This section searches 10 crystals that contain barium for one with a volume per atom of 18.927 Å³. A deviation of 0.800 Å³ is allowed. Each candidate is calculated separately with PET-OMAD-S in UPET 0.3.1. For all candidates, the mean atomic mass is already available. The following table lists it.

```
candidate	structure	mean atomic mass (u)
BaTl2	P6_3/mmc	182.03
Ba3SrF8	Pm-3m	54.30
Ba2YTaO6	Fm-3m	64.05
Ba4ZrHf3S12	P-1	78.04
BaSrIrO4	I4mm	68.74
BaHfAl2O6	R32	46.58
BaCu2Se2	I4/mmm	84.47
Ba6AgBiN2	P-6m2	116.88
Ba4Bi3	I-43d	168.04
Ba3La2S6	I4/mmm	80.20
```

We use a trend to guide the search. For crystals that contain barium, earlier results link a higher mean atomic mass to a larger volume per atom in most cases.

The first candidate is BaHfAl2O6. Its volume per atom comes out as 10.755 Å³. The last result is below the target. So I looked for a higher mean atomic mass. BaCu2Se2 has a mean atomic mass of 84.47 u and gives 20.670 Å³. A linear estimate from the last two results gives a mean atomic mass of about 77.81 u. The closest remaining candidate is Ba4ZrHf3S12, at 78.04 u. Its result is 24.016 Å³. For Ba4ZrHf3S12, the value went further from the target. This does not fit the rule of thumb. The mean atomic mass alone does not decide the result. I continued the search. Since the value is too high, the search moves to a lower mean atomic mass. The next candidate is Ba3SrF8, with 54.30 u. It gives 18.539 Å³. The result lies within the tolerance. This crystal is the answer, found after four runs.